This search aims to find the biaxial strain in the (001) plane at which Si2Ge (C2/c) attains a minimum direct gap of 0.80 eV, to within 0.02 eV, using PBE calculations in GPAW. Because the runs could be performed only at -3.6, -2.4, -1.2 and 0 %, the search for the wanted value is restricted to these settings.

A first calculation at -3.6 % gives 0.90 eV. With the first run at a limit of the range and its value too high, the search could move in one direction only. It turned next to -1.2 %, and the result was 0.65 eV. Following a linear estimate of about -2.6 % from the last two runs, we take the closest available setting, -2.4 %, which gives 0.80 eV. That is close enough to the target of 0.80 eV, and the search is complete after three runs.